### Locating a crystal with a chosen band gap among crystals that contain selenium

We look for a crystal among 9 crystals that contain selenium whose band gap is 0.5 eV, to within 0.1 eV. Each candidate is calculated separately with PBEsol+D3(BJ), using GPAW 26.7.0. The calculations used structures that had first been relaxed with PBEsol.

The table below lists the mean atomic mass of each candidate, which is already known.

| candidate | structure | mean atomic mass (u) |
|---|---|---|
| Cd6Te5Se | Cm | 116 |
| Zn4Te3Se | P-4m2 | 90 |
| Mg4TeSe3 | Cm | 58 |
| ZnBeSe2 | P-4m2 | 58 |
| Mg6TeSeS4 | P3m1 | 40 |
| AlInHgSe4 | I-4 | 94 |
| Mg6Te5Se | Cm | 72 |
| Cd4SeS3 | P-43m | 78 |
| In2CdSe4 | I-4 | 94 |

To guide the choice, we rely on a trend seen in earlier results for crystals that contain selenium: where the mean atomic mass is higher, the band gap is mostly smaller.

The first calculation, for Cd4SeS3, gives 0.9 eV. Too high. The next candidate should have a higher mean atomic mass, so we take In2CdSe4, whose mean atomic mass is 94 u. Result: 0.8 eV. The result is above the target. We therefore choose a candidate with a higher mean atomic mass, namely Cd6Te5Se (116 u), and obtain 0.5 eV. This value matches the target of 0.5 eV, so the crystal is the one sought, and we stop here.